Using WC in SIESTA, we searched among 15 crystals that contain ruthenium for one whose maximum zone-centre phonon frequency without LO shift is 395.09 cm⁻¹, allowing a deviation of 10.00 cm⁻¹, and calculated the candidates one by one.

The mean atomic mass of every candidate is already known and is listed in the table below.

```
candidate     structure  mean atomic mass (u)
HfRuTe     half-Heusler                135.72
MgRu             P4/mmm                 62.69
ZrRuTe     half-Heusler                106.63
RuSe2            rutile                 86.34
RuAs2              Pnnm                 83.64
NiRu3             P-6m2                 90.48
V2RuMo          Heusler                 74.73
RuS2             rutile                 55.06
FeRuS4             P2/m                 47.53
PtRu             P4/mmm                148.07
Cu2Ru      antifluorite                 76.05
AlRu          CsCl type                 64.03
FeRuSe4            P2/m                 78.80
Ni3Ru        Cu3Au type                 69.29
ZrRu          CsCl type                 96.15
```

Earlier results for crystals that contain ruthenium show that those with a higher mean atomic mass mostly have a lower maximum zone-centre phonon frequency without LO shift, and this was used to guide the choice of candidates.

The first candidate was MgRu, whose maximum zone-centre phonon frequency without LO shift came out as 305.55 cm⁻¹.

This is too low, so we turned next to a crystal with a lower mean atomic mass, namely FeRuS4, whose mean atomic mass is 47.53 u. It gave 488.86 cm⁻¹.

From a linear estimate based on the last two results we expected the target near a mean atomic mass of 55.28 u, so we took RuS2, the closest remaining candidate at 55.06 u, and obtained 488.85 cm⁻¹.

After three runs, the search closes without finding the crystal it was looking for. The rule behind the search, applied to the results so far, calls for a mean atomic mass between 55.06 u and 62.69 u, but no candidate that remains untried lies within those bounds. Of the crystals computed, MgRu came closest, with 305.55 cm⁻¹.